Searching among crystals of space group R-3m that contain nickel for a given elastic constant C33

One at a time, 11 crystals of space group R-3m that contain nickel are calculated with EAM in LAMMPS 22 Jul 2025 until one has an elastic constant C33 of 341.83 GPa, within 4.00 GPa.

The table lists the mean nearest-neighbour distance of each candidate from earlier calculations.

| candidate | mean nearest-neighbour distance (Å) |
|---|---|
| CoNi2Cu2 | 2.50 |
| NiAg | 2.73 |
| Co2Ni2Ag | 2.51 |
| Ni3Ag2 | 2.57 |
| Fe4Ni | 2.47 |
| NiCu2Pt | 2.53 |
| CoNi2Pt | 2.51 |
| FeNi2Au | 2.55 |
| Ni3Au2 | 2.61 |
| Fe5Co4Ni | 2.45 |
| Co2Ni2Cu | 2.49 |

In earlier results for crystals of space group R-3m that contain nickel, mean nearest-neighbour distance and elastic constant C33 mostly move in opposite directions, a larger mean nearest-neighbour distance coming with lower values of elastic constant C33. The next candidate is chosen accordingly.

Calculated first, CoNi2Pt gives 286.75 GPa.

The value is too low, so Fe5Co4Ni is tried next for its smaller mean nearest-neighbour distance of 2.45 Å. It gives 342.43 GPa.

This crystal is the one looked for, found after two runs.